# Candidate search for a specified density of states near the Fermi level among crystals of space group Fmm2 that contain silicon

This search looked for a crystal among 12 crystals of space group Fmm2 that contain silicon whose density of states near the Fermi level was 0.65 states/eV per atom to within 0.02 states/eV per atom. Each candidate was calculated separately with r2SCAN+SOC in the unnamed plane-wave code.

Values of mean nearest-neighbour distance for each candidate, taken from earlier calculations, were as follows.

```
candidate   mean nearest-neighbour distance (Å)
Ta3MoSi2                                 2.5779
TiTa3Si2                                 2.5851
HfTa3Si2                                 2.6211
V3WSi2                                   2.4628
ZrTa3Si2                                 2.6309
Ta3NbSi2                                 2.5988
Ti3MoSi2                                 2.5524
Zr3MoSi2                                 2.6915
V3MoSi2                                  2.4675
ZrTa2MoSi2                               2.6111
ZrHfTa2Si2                               2.6628
Ta3WSi2                                  2.5758
```

For crystals of space group Fmm2 that contain silicon, earlier results indicated that density of states near the Fermi level mostly fell as mean nearest-neighbour distance rose, with a larger mean nearest-neighbour distance giving a lower density of states near the Fermi level. Candidates were chosen accordingly. For the first candidate, ZrTa2MoSi2, the calculated density of states near the Fermi level was 0.57 states/eV per atom. Being too low, the value called for a crystal with a smaller mean nearest-neighbour distance. Ta3WSi2, at 2.5758 Å, was chosen and gave 0.64 states/eV per atom. This crystal met the tolerance, and the search ended with it. In total, two runs were made.